The question is at which share of Sr replaced by Ca the mean nearest-neighbour distance of Sr2ZnWO6 (P2_1/c) reaches 2.061 Å, within 0.002 Å. Calculations with vdW-DF-C09 in SIESTA answer it. Runs are available only at 0, 25, 50, 75 and 100 %.

The first setting is 100 %. It gives 2.019 Å. The starting setting was the most extreme one available. Its value fell short of the target. Settings on the far side do not exist, so the search moved the other way. With 50 %, the value is 2.038 Å. The value moved toward the target but fell short. So the next run goes further, to 25 %. It gives 2.049 Å. The last change helped, but not enough. The next setting is 0 %. There the value is 2.060 Å. The search finished after four runs. The last result is within the tolerance.